**Selecting one of the crystals of four elements by its density**

Among 15 crystals of four elements, we look for one with a density of 5.17 g/cm³ within 0.20 g/cm³. The density is calculated for one candidate at a time with optB88-vdW in CP2K 2026.2.

Below, each candidate is listed with its known mean atomic mass.

```
candidate	structure	mean atomic mass (u)
Sr2NbSnO6	P4/mmm	48.29
Pb4Te2SeS	P2/m	149.38
AlAuPt2F12	P-1	52.63
Si4Ge2SnC3	Cm	41.23
Zr3HfSi2Ge2	Pm	81.70
ScZn2S3F	P-6m2	41.56
Zn3TlAs2P	P-6m2	83.05
B4Sb2PN	R3m	41.47
HfZnCu2S4	I-42m	62.40
Na2YAuCl6	Fm-3m	54.46
LiAgTcCl6	R3	47.17
HfMoPb2S4	P-6m2	102.14
CuBiTeCl2	Cmcm	94.21
Al6GaBiAs6	R3m	63.58
Al2GaInSe6	R3	71.23
```

We rely on a trend found in earlier results for crystals of four elements. A higher mean atomic mass there mostly comes with a higher density. This trend informs which candidate to try. Candidate 1 is LiAgTcCl6. Its density is 3.55 g/cm³. Since the value is too low, Zr3HfSi2Ge2 is taken next for its higher mean atomic mass of 81.70 u. The result is 7.36 g/cm³. A linear estimate gives a mean atomic mass of about 61.85 u. Among the remaining candidates, HfZnCu2S4 comes closest at 62.40 u. It gives 5.10 g/cm³. This value is within the tolerance. The search ends with this crystal, after three runs.